# The strain along [110] under uniaxial stress at which Al4Ni3Pt (P4/mmm) attains a given mean nearest-neighbour distance

A search was made for the strain along [110] under uniaxial stress at which the mean nearest-neighbour distance of Al4Ni3Pt (P4/mmm) equals 2.495 Å to within 0.003 Å, using SevenNet-0 as implemented in SevenNet 0.13.0. Calculations are available only at -4.5, -3, -1.5 and 0 %, so the search is confined to these settings.

A first run at 0 % produces 2.527 Å. Because stretching a crystal usually moves its atoms apart, a result that is too high points to the side of the range where -3 % lies, and the run at that setting gave 2.501 Å. Since the change was in the right direction but too small, a run at -4.5 % follows, which gives 2.487 Å. The search thus closes without a match. The results at -4.5 % and -3 % lie on either side of the target of 2.495 Å, with -3 % the nearer at 2.501 Å, but neither is within the tolerance. Joining the two results by a straight line puts the target at approximately -3.6 %.